## Locating the target density in a screen of crystals that contain aluminium

The task is to find, among 12 crystals that contain aluminium, one with a density of 6.265 g/cm³ within 0.300 g/cm³. The density is calculated with PBE in the unnamed code, candidate by candidate.

For guidance, the table gives the mean atomic mass of every candidate, already known.

```
candidate         mean atomic mass (u)
Al3BP4 (P3m1)                     27.0
SrAl3 (P4mm)                      42.1
AlTl3 (P6_3/mmc)                 160.0
Al2InAs3 (I-4m2)                  65.6
Al3Cl (P6/mmm)                    29.1
AlGeSbH2 (P-6m2)                  44.7
LuAl3N4 (P3m1)                    39.0
Al2BAs3 (I-4m2)                   48.3
Al3B2As (P6/mmm)                  29.6
TiAl3N4 (I4/mmm)                  23.1
AlOsB (I4mm)                      76.0
Al2GaP3 (P6/mmm)                  36.1
```

The choice is guided by earlier results for crystals that contain aluminium: there, a higher mean atomic mass mostly means a higher density.

Starting with Al3Cl, we obtain a density of 2.324 g/cm³.

This is too low, so next is a crystal with a higher mean atomic mass: AlOsB, with 76.0 u. It gives 10.881 g/cm³.

A linear estimate from the last two results places the target near a mean atomic mass of 50.7 u. The closest remaining candidate is Al2BAs3, at 48.3 u, which gives 3.980 g/cm³.

Linear estimate from the last two results: mean atomic mass about 57.5 u. Nearest remaining: Al2InAs3, with 65.6 u, giving 4.297 g/cm³.

The search has ended without a match. The results so far and the search rule put the wanted mean atomic mass between 65.6 u and 76.0 u, but no untried candidate falls in that range. The closest result came from Al2InAs3, with 4.297 g/cm³.